For HfSn3Se8 (single layer), we look for the share of Se replaced by S at which the mean nearest-neighbour distance equals 2.592 Å within 0.001 Å. Each run uses CHGNet 0.3.0+D3(BJ) in the chgnet package. Our calculations admit no settings other than 0, 25, 62.5, 75 and 100 %.

The search opens with a run at 0 %. It yields 2.698 Å. With the first run at the outermost setting and its value too high, all remaining settings lie on a single side. The calculation therefore continues with 25 %, which yields 2.645 Å.

The last two runs, joined by a straight line, point to roughly 50 %. We choose 62.5 %, the nearest available setting, and find 2.595 Å. The last step goes the right way but not far enough, so we move on to 75 %. It gives 2.592 Å. This meets the target 2.592 Å within the tolerance and ends the search after four runs.